### Searching crystals of space group Pmn2_1 that contain oxygen for the desired minimum direct gap

The aim here is to find which of 8 crystals of space group Pmn2_1 that contain oxygen has a minimum direct gap of 5.514 eV within 0.200 eV, calculating the minimum direct gap with G0W0@PBE in VASP for one candidate at a time. The calculations start from structures that had already been relaxed with PBEsol. The following table gives the known mean atomic mass of each candidate.

| candidate | mean atomic mass (u) |
|---|---|
| AlHO2 | 15 |
| SiGeO4 | 27 |
| RuSO | 50 |
| SnSiO4 | 35 |
| ScHO2 | 19 |
| GeSnO4 | 43 |
| GaHO2 | 26 |
| OsSnO | 108 |

The choice of candidates was guided by a trend seen earlier for crystals of space group Pmn2_1 that contain oxygen: where the mean atomic mass is higher, the minimum direct gap is mostly smaller.

For SnSiO4, the first candidate, the calculated minimum direct gap is 3.991 eV.

The value is too low, which points to a crystal with a lower mean atomic mass, and ScHO2, whose mean atomic mass is 19 u, yields 6.937 eV.

Drawing a straight line through the last two points gives a mean atomic mass of roughly 27 u for the target, and the nearest remaining candidate, SiGeO4 (27 u), yields 5.384 eV.

The value is close enough to 5.514 eV to identify this crystal as the one sought, after three runs.